### Selection by transverse speed of sound from crystals of three elements

The search covers 11 crystals of three elements. Transverse speed of sound is calculated successively with MACE-MPA-0 in MACE until a value within 0.05 km/s of 3.51 km/s is found.

The following table lists the known mean atomic mass of each candidate.

```
candidate  structure  mean atomic mass (u)
CoNi2Pt         P2/m                  92.8
Ti3NbO8         Cmmm                  30.4
Fe3Co3Pt2       Pmmm                  91.8
Zr3Hf2N5        C2/m                  70.1
VWN2           P-6m2                  65.7
TaAl6W          C2/m                  65.8
Y3Sb2P          Immm                  90.2
Ga3In2N5        R-3m                  50.9
TaAlCo6        P-6m2                  70.2
TiAl2W          Cmmm                  71.4
Sc2GeO5         C2/c                  30.3
```

The choice of the next candidate follows a trend seen in earlier results for crystals of three elements: a higher mean atomic mass mostly comes with a lower transverse speed of sound. TaAlCo6 is calculated first. Result: 2.58 km/s. The value is too low. Sc2GeO5, whose mean atomic mass is lower at 30.3 u, is calculated next and gives 3.98 km/s. A straight line through the last two results puts the target at a mean atomic mass of about 43.7 u. Of the candidates left, Ga3In2N5 comes nearest, at 50.9 u, and it gives 3.52 km/s. The result matches 3.51 km/s, so this crystal is the one sought. The search ends after three runs.